The problem is to find which of 11 crystals that contain molybdenum has an effective hole mass of 0.94 mₑ, within 0.02 mₑ. The effective hole mass is calculated with PBE+D3(BJ) in the unnamed plane-wave code, for one candidate at a time.

Earlier calculations provide the band gap for every candidate. These values are collected below.

| candidate | structure | band gap (eV) |
|---|---|---|
| WMo3SeS7 | P3m1 | 0.6 |
| WMo2Te3Se3 | Cm | 0.6 |
| WMo3S8 | Cm | 0.8 |
| W3MoS2O6 | Cm | 0.8 |
| MoSe2 | R3m | 0.7 |
| WMo3Se6S2 | Cm | 0.7 |
| W2Mo2TeSe7 | P3m1 | 0.5 |
| Mo4TeSe4S3 | Cm | 0.6 |
| WMoTe2S2 | P3m1 | 0.4 |
| MoS2 | P6_3/mmc | 0.8 |
| MoTeSe | R3m | 0.6 |

Since earlier results for crystals that contain molybdenum show that a larger band gap mostly accompanies a smaller effective hole mass, we let the band gap guide the choice.

1. Starting with W3MoS2O6, we obtain 0.64 mₑ.
2. Since the value is too low, the next candidate should have a smaller band gap. We choose WMo3SeS7 (0.6 eV), which gives 0.94 mₑ.

This crystal is therefore the one sought, and the search ends here.